Finding the biaxial strain in the (001) plane that gives Zr4Hf3N7 (C2/m) the right density

This search looks for the biaxial strain in the (001) plane that brings the density of Zr4Hf3N7 (C2/m) to 9.77 g/cm³, to within 0.02 g/cm³, using r2SCAN in VASP 6.6.1. Runs are available at 0, +1, +2 and +3 % and at no other settings.

The first run, at 0 %, gives 10.02 g/cm³. So far the result is too high. Physics offers a guide here: stretching a crystal usually lowers its density. Following that hint, the next run uses +2 % and yields 9.77 g/cm³. The result of 9.77 g/cm³ at +2 % lies within the tolerance, so the search stops here.